At which biaxial strain in the (0001) plane does the Young's modulus of GaAlP2 (P3m1) come to 120.7 GPa, within 0.4 GPa? I tried to answer this with PBEsol calculations in Quantum ESPRESSO. The settings available to me were limited to -2, -1, 0, +1 and +2 %.

I began with +2 %, which gives 116.1 GPa. Because I had started at an extreme setting and fallen short, there was only one direction left to go. I moved to +1 % and obtained 118.7 GPa.

A straight line through the last two runs reaches the target at about +0.2 %. The nearest setting available is 0 %, and it gives 120.8 GPa. Since this is within the tolerance, there was no need for another run.